My goal was to find, among 14 crystals of space group C2, one whose minimum direct gap comes to 4.00 eV within 0.10 eV. I ran PBE calculations in VASP 6.6.1 for one candidate at a time. These are the candidates, each with its known mean atomic mass:

\begin{tabular}{lr}
\hline
candidate & mean atomic mass (u) \\
\hline
LaScTa2O8 & 56.1 \\
Li2HfWO6 & 47.2 \\
ScAlN2O8 & 19.0 \\
Ag6TeSCl2 & 87.8 \\
YSc4InN6 & 39.0 \\
Al2B3P5 & 24.1 \\
ScGaSi2O7 & 25.7 \\
Si5Ge6Sn & 57.9 \\
Si2TeO3 & 38.6 \\
HfSi2O6 & 36.7 \\
Te5Se & 119.5 \\
NaLiTaNbO6 & 40.0 \\
Cs2BiSbO4 & 82.6 \\
In2HgAs2Br2 & 105.7 \\
\hline
\end{tabular}

From what we already know about crystals of space group C2, a smaller minimum direct gap usually comes with a higher mean atomic mass. That guided the next pick. The first crystal I calculated was Cs2BiSbO4, which gave 2.28 eV. Too low. Next I took Li2HfWO6, whose mean atomic mass is lower (47.2 u), and got 3.52 eV. A linear estimate from the two latest results gives a mean atomic mass near 33.5 u. I picked HfSi2O6, whose mean atomic mass of 36.7 u is closest, and found 5.28 eV. From a linear estimate based on the last two results, the target should be near a mean atomic mass of 44.3 u. The closest remaining candidate is NaLiTaNbO6, at 40.0 u, which gave 3.94 eV. So this one fits, and I did not need to look further.